Calculations with PET-OMat-S in UPET are used to find a suitable strain along [010] under uniaxial stress for MnCoNi2 (Pmmm). The target is a mean nearest-neighbour distance of 2.466 Å. The tolerance is 0.001 Å. The available settings are limited to -0.75, 0, +0.75 and +1.5 %.

The first run is at +1.5 %. It gives 2.460 Å.

With +0.75 %, the second run gives 2.466 Å. It is chosen because the first run, made at the end of the range, gave a value that is too low. Only one side of the range was left to search. This value lies within the tolerance. The search is complete after two runs.